Which biaxial strain in the (111) plane gives SiC (zinc blende) a density of 3.27 g/cm³, within 0.01 g/cm³? Runs with PBEsol in VASP settle it. Runs are possible only at the following settings: -1, -0.5, 0, +0.5 and +1 %.

First run: +1 %, result 3.16 g/cm³. So far the result is too low. Because stretching a crystal usually lowers its density, the search moves to 0 %, which gives 3.22 g/cm³. A straight line through the two latest runs points to about −0.83 %. The run at −1 %, closest to it, gives 3.27 g/cm³. This is within the tolerance of the target, so the search ends.